To find the strain along [110] under uniaxial stress that brings the minimum direct gap of BaSnF4 (P4/nmm) to 3.533 eV (within 0.010 eV), a series of PBE+D3(BJ) calculations was run in CP2K 2026.2. Only the following settings can be checked: 0, +1, +2 and +3 %.

First, at 0 %: 3.596 eV. The first run used the setting at one end of the range, and its value came out too high. Only settings on one side remain, so +1 % is next. It gives 3.530 eV. Since this is within tolerance, the search ends after two runs. For reference, interpolation gives about +0.95 % as the setting for exactly 3.533 eV.